Searching among point defects in crystals that contain bromine for a target substitution energy

Out of 8 point defects in crystals that contain bromine, I looked for one with a substitution energy of 0.79 eV, within 0.03 eV. Each candidate was calculated in turn using PET-OMAD-S in UPET 0.3.1.

The table below lists the distance to the site's neighbours of each candidate, taken from earlier calculations.

```
candidate	crystal structure	defect	mean distance to neighbours (Å)
Sc2PBr3	P4/mmm	Se-doped, cell of 24 atoms	2.7803
CsGeBr3	R3m	In-doped, cell of 35 atoms	2.7809
NbBr2O	–	V-doped, sheet, cell of 32 atoms	1.8310
CdSbS2Br	C2/m	Na-doped, cell of 30 atoms	2.8038
LiBr	wurtzite	Na-doped, cell of 36 atoms	2.7774
Cu2SeBr	R3m	Cl-doped, cell of 28 atoms	2.3489
CaMgAsBr	Pmm2	P-doped, cell of 32 atoms	2.5798
WAsBr	–	P-doped, sheet, cell of 36 atoms	2.4212
```

In earlier results for point defects in crystals that contain bromine, the distance to the site's neighbours and the substitution energy mostly move in opposite directions, with a larger distance to the site's neighbours going with a lower substitution energy, and this guided the choice.

The calculation for P-doped CaMgAsBr, the first candidate, gives -0.03 eV. As this is too low, a crystal with a smaller distance to the site's neighbours was needed, and Cl-doped Cu2SeBr, at 2.3489 Å, gives -0.17 eV. Contrary to the rule of thumb, Cl-doped Cu2SeBr is further from the target, so other factors besides the distance to the site's neighbours must play a part. The search continues. Since the result is too low, I moved to V-doped NbBr2O, whose distance to the site's neighbours is smaller at 1.8310 Å, and this gives 0.79 eV. This is within the tolerance, so this crystal is the one that was being looked for.